We search 10 films with (111) faces for an electron affinity of 0.88 eV, allowing 0.20 eV. One candidate at a time is calculated with HSE06 in VASP 6.6.1. The crystal structures had been relaxed with PBEsol before these calculations. Table: band gap for each candidate, taken from earlier calculations.

| candidate | crystal structure | film | band gap (eV) |
|---|---|---|---|
| Ge3F(111) | – | 10 Å, H-capped, F at the surface | 0.9 |
| Cu2O(111) | Pn-3m | 9.7 Å | 1.9 |
| Si3Br(111) | – | 9 Å, H-capped, Br at the surface | 1.6 |
| Si3F(111) | – | 9 Å, H-capped, F at the surface | 1.6 |
| C(111) | diamond | 6.2 Å, H-capped | 3.7 |
| Ag2O(111) | Pn-3m | 8.1 Å | 1.6 |
| CeO2(111) | fluorite | 12.5 Å | 3.5 |
| Sr3H2F4(111) | – | 10 Å, H at the surface | 5.4 |
| Li2Se(111) | antifluorite | 13.7 Å | 4.0 |
| Cs2TiCl6(111) | Fm-3m | 17.6 Å | 3.7 |

The choice of candidate rests on a trend from earlier results for films with (111) faces. Those with a larger band gap mostly show a smaller electron affinity.

First comes Cs2TiCl6(111), whose electron affinity is 3.85 eV.

This is too high, so the next candidate has a larger band gap: Sr3H2F4(111), at 5.4 eV. It gives 1.05 eV.

The match is within the tolerance, so the search over crystals is complete.